Task: find which of 9 crystals of space group Pna2_1 has a formation energy of -1.132 eV/atom, within 0.030 eV/atom. Formation energy is calculated one candidate at a time with LDA in SIESTA 5.4.2.

For each candidate, the mean nearest-neighbour distance is available from earlier calculations. The values are as follows.

| candidate | mean nearest-neighbour distance (Å) |
|---|---|
| MgSiP2 | 2.304 |
| InAlN2 | 1.942 |
| MgSiAs2 | 2.401 |
| MgSiSb2 | 2.615 |
| ZnGeN2 | 1.894 |
| LiInSe2 | 2.509 |
| ZnSnN2 | 2.026 |
| ZnSiN2 | 1.799 |
| LiAlSe2 | 2.406 |

In earlier results for crystals of space group Pna2_1, the mean nearest-neighbour distance and the formation energy mostly rise together. A candidate with a larger mean nearest-neighbour distance is therefore expected to have a higher formation energy.

Starting with ZnSiN2, the calculated formation energy is -1.354 eV/atom. InAlN2 follows, chosen for its larger mean nearest-neighbour distance of 1.942 Å. Result: -1.145 eV/atom. The result lies within the tolerance, so the search stops at this crystal.